Identifying a crystal among crystals that contain fluorine with a required Young's modulus

The aim is to find, among 13 crystals that contain fluorine, a crystal whose Young's modulus is 89.62 GPa to within 4.00 GPa. Candidates are calculated one after another using PBEsol in VASP 6.6.1.

The volume per atom of each candidate is known from earlier calculations and is listed below.

| candidate | volume per atom (Å³) |
|---|---|
| Ba3CdF8 (Pm-3m) | 17.53 |
| Cs2SnF6 (Fm-3m) | 21.02 |
| LiMgAlF6 (P312) | 9.84 |
| FeF2 (rutile) | 11.73 |
| CaHgF4 (P4/mmm) | 13.83 |
| Zn3CdF8 (C2/m) | 12.48 |
| Li3Cl2F (I4/mmm) | 14.18 |
| Mg3ZnF8 (Pmmm) | 11.10 |
| BaSnF6 (R-3m) | 14.97 |
| LiAg3H4F8 (R-3m) | 12.36 |
| CsKGeF6 (P3m1) | 17.34 |
| KAuF6 (R-3m) | 15.41 |
| MgZnF4 (I4_1md) | 11.28 |

Previous calculations on crystals that contain fluorine show that a lower Young's modulus is mostly found together with a larger volume per atom. The next candidate is chosen with this in mind. BaSnF6 is calculated first. Its Young's modulus is 59.59 GPa. Since the value falls short of the target, the next candidate has a smaller volume per atom. This is Zn3CdF8 (12.48 Å³), which yields 83.55 GPa. Drawing a straight line through the last two points gives a volume per atom of approximately 11.85 Å³. Among the candidates not yet calculated, FeF2 (11.73 Å³) is nearest, and it gives 89.72 GPa. This is the crystal that was sought, and the search ends here.